### Finding the strain along [100] under uniaxial stress that gives GaTlTeSe (Fmmm) a chosen uniaxial stress

Wanted is the strain along [100] under uniaxial stress at which the uniaxial stress of GaTlTeSe (Fmmm) comes to 1.205 GPa, give or take 0.100 GPa. The answer comes from calculations with PBE in GPAW 26.7.0. Results can be obtained at -2, -1, +1 and +2 % only.

At +1 %, the first calculation gives 0.617 GPa. So far the value is too low. It is known that more stretching needs more tensile stress. This points to +2 % as the next setting. The result is 1.226 GPa. This lies within the tolerance. The search ends after two runs.